## Which strain along [100] under uniaxial stress gives GeSnSe2 (Pmc2_1) the wanted band gap

The target is a band gap of 0.425 eV for GeSnSe2 (Pmc2_1), with a tolerance of 0.009 eV. The setting varied is strain along [100] under uniaxial stress. Each run is an LDA calculation in PySCF. Before these calculations, each structure had been relaxed with rev-vdW-DF2. Only -2, -1, 0, +1 and +2 % can be used as settings.

First run: 0.528 eV at 0 %. The result is too high. With only one point, the direction is unknown. A second run at -1 % gives 0.474 eV.

A straight line through the last two runs reaches the target at about -1.9 %. The nearest available setting is -2 %. It gives 0.428 eV. That is within the allowed distance from 0.425 eV. The search is complete.

Each run from the text above appears in the following table. Rows follow the order of the runs.

<table>
<tr><th>strain (%)</th><th>band gap (eV)</th></tr>
<tr><td>0</td><td>0.528</td></tr>
<tr><td>-1</td><td>0.474</td></tr>
<tr><td>-2</td><td>0.428</td></tr>
</table>